Finding the strain along [010] under uniaxial stress at which Si2N2O (Cmc2_1) has a given band gap

We want the band gap of Si2N2O (Cmc2_1) to be 4.99 eV, within 0.01 eV. The question is which strain along [010] under uniaxial stress gives this. Calculations with PBE in CP2K 2026.2 answer it. Calculations are available only at -2.4, -1.2, 0, +1.2 and +2.4 %.

Start with -1.2 %. The calculation returns 4.97 eV. This is too low. One run does not show which way to go. So a second run is made at -2.4 %. It gives 4.99 eV. That is within the tolerance, and no further run is needed.